For SnP (rock salt), we look for the share of P replaced by As that brings the lattice parameter a to 5.6097 Å, to within 0.0100 Å, using PBE+D3(BJ) calculations in CP2K. The available settings are limited to 0, 25, 50, 75 and 100 %.

Run one is at 0 % and comes out at 5.5551 Å. Run one used an extreme setting, and its value was too low. That leaves settings on one side only, and 50 % comes next, giving 5.6623 Å. The last two runs, joined by a straight line, suggest about 25 %. At 25 %, the nearest setting on offer, the result is 5.6102 Å. Close enough to 5.6097 Å, so no further runs are needed.